This section records a search for the biaxial strain in the (001) plane that brings the density of AlGa3P4 (Amm2) to 3.76 g/cm³, with a tolerance of 0.01 g/cm³. All runs use PBEsol in VASP. Calculations are available only at the following settings: -1.5, -0.75, 0, +0.75 and +1.5 %.

Starting at 0 %, the result is 3.70 g/cm³.

Because stretching a crystal usually lowers its density, a value that is too low points the search towards −1.5 %, where the result is 3.76 g/cm³.

As this falls within the tolerance, the search is complete.